**Finding the share of P replaced by As at which NbP (I4_1md) reaches a target lattice parameter a**

We now ask at which share of P replaced by As the lattice parameter a of NbP (I4_1md) reaches 3.354 Å, to within 0.006 Å, and we answer this with calculations using PET-OMAD-S in UPET 0.3.1. In answering this, we are restricted to the settings at which a run can be made, namely 0, 25, 62.5, 87.5 and 100 %.

The search opens with a run at 0 %, which gives 3.322 Å. A value that is too low at an end of the range tells us which way to go, since settings exist on one side only. The next step is 25 %, and this run gives 3.351 Å. This meets the target of 3.354 Å within the tolerance, which brings the search to an end.